Search over biaxial strain in the (10-10) plane for a target in-plane stress of CoNiC2O6 (R-3)

Using VASP 6.6.1 with PBE, we change the biaxial strain in the (10-10) plane for CoNiC2O6 (R-3) until its in-plane stress lies within 0.300 GPa of -3.542 GPa. Only -1.6, -0.8, +0.8 and +1.6 % are available as settings for the runs.

The first run, at -0.8 %, gives -1.690 GPa.

So far the result is too high, and more stretching needs more tensile stress. The search therefore moves to -1.6 % and obtains -3.497 GPa.

That meets the target -3.542 GPa within the tolerance. Search complete after two runs.